Our goal is a crystal with an electron affinity of 3.374 eV, within 0.020 eV, among 12 films with (11-20) faces that contain germanium. With PBEsol in GPAW, we calculate one candidate at a time until we find one. Earlier calculations already give the band gap for each candidate, as listed in the following table.

```
candidate            crystal structure                    film  band gap (eV)
GeS(11-20)                         R3m                  22.6 Å            0.5
SiGe2Pb(11-20)                     R3m                   4.2 Å            0.3
SiGeSn2(11-20)                     R3m         8.5 Å, H-capped            0.7
SiGe5C2(11-20)                    P3m1                   7.2 Å            0.3
Cd3Hg2Ge5N10(11-20)                  –  8 Å, Hg at the surface            0.3
AuGe2SbTe5(11-20)                 P3m1                   4.2 Å            0.4
GeSn(11-20)                       R-3m         6.5 Å, H-capped            0.8
ZnGeAsP(11-20)                     R3m                   3.9 Å            1.1
GeSnPCl(11-20)                     R3m                   3.9 Å            0.6
Si2Ge(11-20)                     P-3m1         5.8 Å, H-capped            1.4
Ge2SnTe2Se(11-20)                 P3m1                   8.4 Å            0.5
ZnGeAs2(11-20)                     R3m                   4.0 Å            1.0
```

The choice of candidates is guided by earlier results for films with (11-20) faces that contain germanium, in which a larger band gap mostly comes with a smaller electron affinity. The first candidate is GeSn(11-20), and the calculation gives 3.843 eV. Too high. A crystal with a larger band gap should bring us closer, so we try ZnGeAsP(11-20) with 1.1 eV, which gives 4.370 eV. The result for ZnGeAsP(11-20) moved away from the target, against the rule of thumb, so the band gap is not all that counts. We continue the search. Because the value is above the target, we look for a larger band gap and take Si2Ge(11-20) (1.4 eV). Its result is 3.369 eV. That makes this crystal the one sought, and no further candidates need to be checked.